Tuning the band gap of CsSrCl3 (Cm) by share of Cl replaced by Br

To find the share of Cl replaced by Br at which CsSrCl3 (Cm) has a band gap of 4.391 eV within 0.040 eV, runs at several settings are calculated with PBEsol in VASP. Calculations are available only at 0, 33.3, 66.7 and 100 %.

At 33.3 %, the first calculation gives 4.664 eV. Too high so far. A second run at 0 % is needed to see which way to go, and it gives 4.984 eV.

On a straight line through the last two runs, the target falls at roughly 62 %. The next run is therefore at 66.7 %, which gives 4.365 eV. The result is within the tolerance, and with that the search is complete after three runs.